Among 15 crystals of space group P3m1, which one has a minimum direct gap of 0.76 eV, to within 0.07 eV? Candidates are calculated one after the other with PBEsol in FLEUR. The geometries were taken from an earlier relaxation carried out with r2SCAN. The following table lists the candidates and their known mean atomic mass.

| candidate | mean atomic mass (u) |
|---|---|
| KMgBiH6 | 30.9 |
| CdPbTe2 | 143.7 |
| AlGaInAs3 | 72.7 |
| CdPbTeSe | 131.5 |
| AlInAsP | 61.9 |
| ScInN2 | 46.9 |
| Al2InAsP2 | 50.9 |
| Cd4SeS3 | 78.1 |
| Ga3AlAs4 | 67.0 |
| MgZn3Te2Se2 | 79.2 |
| Y2AlInN4 | 47.0 |
| AlSiP | 28.7 |
| InAlSb2 | 96.3 |
| AlGa2Sb3 | 88.6 |
| AlInAs2 | 72.9 |

Earlier results for crystals of space group P3m1 show that those with a higher mean atomic mass mostly have a smaller minimum direct gap. This relation is used to guide the choice of candidates. The search begins with AlGaInAs3. Its minimum direct gap is calculated to be 0.15 eV. As the result is too low, a candidate with a lower mean atomic mass is taken next. For ScInN2 (46.9 u), the calculation gives 1.39 eV. From the last two results, a linear estimate indicates a mean atomic mass of approximately 60.0 u. The next candidate is therefore AlInAsP (61.9 u), with the result 0.75 eV. With this result the search is complete after three runs. The crystal matches 0.76 eV within the tolerance.